**Finding a crystal with a given effective hole mass among crystals of three elements**

Our goal is a crystal with an effective hole mass of 2.3 mₑ, allowing 0.1 mₑ either way. There are 9 crystals of three elements to choose from, and each calculation, done with revPBE+D3(BJ) in Quantum ESPRESSO 7.5, covers one of them.

Earlier calculations give the band gap for each candidate, as listed here.

| candidate | structure | band gap (eV) |
|---|---|---|
| BeHgS2 | R3m | 0.87 |
| Ca4SO3 | Pm-3m | 2.92 |
| InAlN2 | R3m | 0.88 |
| K3Ca2Cl7 | I4/mmm | 5.13 |
| Rb3Ca2Cl7 | I4/mmm | 5.23 |
| SiGeO4 | Cmmm | 3.10 |
| CdPbI4 | P3m1 | 1.91 |
| Ca4S3O | Pm-3m | 2.25 |
| MgHgS2 | R3m | 0.93 |

This trend holds for crystals of three elements in earlier results: a larger band gap mostly comes with a larger effective hole mass. It helps us decide which candidate to try. Our first calculation is for SiGeO4, and it gives an effective hole mass of 1.3 mₑ. This is too low, so a crystal with a larger band gap is chosen next: Rb3Ca2Cl7, with a band gap of 5.23 eV. It gives 2.4 mₑ. That matches the target of 2.3 mₑ, so the search ends with this crystal.